Among 9 films that contain magnesium, is there one whose ionisation energy comes to 6.71 eV, within 0.05 eV? The ionisation energy of each candidate is worked out in turn, using PBEsol in SIESTA 5.4.2. Each structure had first been relaxed with PBE, a separate method from that used for the calculations themselves. The band gap of every candidate is known from earlier calculations and is listed here.

| candidate | crystal structure | film | band gap (eV) |
|---|---|---|---|
| MgTiO3(11-20) | R-3 | 5.1 Å | 3.13 |
| Mg3CdO4(010) | C2/m | 7.7 Å | 0.77 |
| MgScGaO4(11-20) | R3m | 5.0 Å | 3.03 |
| SrMgS2(001) | – | 12 Å, Mg at the surface | 1.76 |
| CaMgH4(100) | P2_1/m | 11.5 Å | 2.43 |
| MgGeP2(110) | I-42d | 4.1 Å | 1.31 |
| MgZn4Te4Se(100) | Imm2 | 8.7 Å | 1.86 |
| MgSiO3(001) | Pnma | 9.7 Å | 3.30 |
| MgBe2Pb2S5(100) | C2/m | 19.3 Å | 0.38 |

The choice is guided by what earlier results show for films that contain magnesium: those with a larger band gap mostly also have a higher ionisation energy.

1. The first candidate is MgScGaO4(11-20), with an ionisation energy of 5.57 eV.
2. Since the value is below the target, a crystal with a larger band gap comes next. MgSiO3(001), whose band gap is 3.30 eV, yields 6.71 eV.

With that result, the search has found its crystal, after two runs.